Question: which of 11 crystals that contain arsenic has a formation energy of −0.30 eV/atom, within 0.01 eV/atom? Method: PET-OMAD-S in UPET, one candidate per run. The mean atomic mass of each candidate is already known and listed below.

\begin{tabular}{lrr}
\hline
candidate & structure & mean atomic mass (u) \\
\hline
KPbAs & P6\_3/mmc & 107 \\
GaInBiAs & Pmm2 & 117 \\
AlGa3AsP3 & R3m & 50 \\
GaIn4As4N & I-4m2 & 84 \\
AlGa2AsN4 & P-4m2 & 37 \\
Al3B3As2N4 & Cm & 27 \\
In3Sb2As & I-4m2 & 110 \\
PdPtSbAs & P3m1 & 125 \\
AlGaInAs3 & C222\_1 & 73 \\
Al3Ga3InAs7 & Cm & 66 \\
Ag2PbAsP & P4mm & 106 \\
\hline
\end{tabular}

The choice is guided by earlier results for crystals that contain arsenic. In these, a higher mean atomic mass mostly comes with a higher formation energy. AlGa3AsP3 is calculated first. It gives −0.41 eV/atom. The value falls short. Moving to a higher mean atomic mass, the next candidate is Al3Ga3InAs7 (66 u). It gives −0.34 eV/atom. A straight line through the last two results puts the target at a mean atomic mass of about 75 u. Of the candidates left, AlGaInAs3 comes nearest, with 73 u. It gives −0.30 eV/atom. This crystal is the match. The search took three runs.